Target: a volume per atom of 14.68 Å³ for TiSi (Pnma), within 0.02 Å³. Calculations with PET-MAD-S 1.6 in UPET search over biaxial strain in the (100) plane. Only the settings -0.8, 0, +0.8 and +1.6 % are available for runs.

The first run, at 0 %, gives 14.83 Å³.

Because stretching a crystal usually gives it more volume, a value that is too high points to −0.8 %. That setting gives 14.68 Å³.

That is close enough to 14.68 Å³, within tolerance, so no further run is made.